Calculations with PBE in Quantum ESPRESSO are used to identify the biaxial strain in the (100) plane that brings the Fermi velocity of Sc2AlGa (Cmmm) to 3.125 ×10⁵ m/s, within 0.004 ×10⁵ m/s. For this purpose, computations are limited to the values 0, +0.8, +1.6 and +2.4 %.

A first calculation is carried out at 0 % and returns 3.137 ×10⁵ m/s.

Because the initial run employed an extreme setting and its result exceeded the target, the search can continue in one direction only. The setting +0.8 % is taken next and yields 3.127 ×10⁵ m/s.

This agrees with the target within the tolerance, so no further calculation is required.